### Finding the share of Be replaced by Cd that gives BeSe (zinc blende) its target density

We want the share of Be replaced by Cd at which the density of BeSe (zinc blende) comes to 5.50 g/cm³, give or take 0.04 g/cm³, and we are finding it with r2SCAN in VASP 6.6.1. Runs are only possible at 0, 25, 50, 75 and 100 %.

We started at 0 % and got 4.24 g/cm³. A value that is too low from the very end of the range narrows things down to one side. Our next run therefore used 25 %, and it returned 4.74 g/cm³. Since the last step was in the right direction but too short, we pushed on to 50 %, which gives 5.15 g/cm³. A straight line through the last two runs reaches the target at about 71 %. The nearest setting we can use is 75 %, which gives 5.39 g/cm³. The value moved toward the target but fell short, so the next run is further along, at 100 %, giving 5.50 g/cm³. The target is reached at 100 %, with a result of 5.50 g/cm³. In all, the search needed five runs.

For reference, the full set of runs follows in the order they were carried out.

| share replaced (%) | density (g/cm³) |
|---|---|
| 0 | 4.24 |
| 25 | 4.74 |
| 50 | 5.15 |
| 75 | 5.39 |
| 100 | 5.50 |